The pressure that gives YSc2Al3O9 (Cmmm) a chosen volume per atom

At which pressure does the volume per atom of YSc2Al3O9 (Cmmm) reach 9.81 Å³? A deviation of 0.01 Å³ is allowed. The runs use PBE in GPAW 26.7.0. The settings at which a calculation may be performed are restricted to 0, 2, 4 and 6 GPa.

The first result is 9.91 Å³. It comes from the run at 2 GPa. So far the result was too high. It is known that pressure lowers the volume per atom. That pointed to 4 GPa as the next setting. The run gave 9.80 Å³. This result is within the tolerance. In total the search used two runs.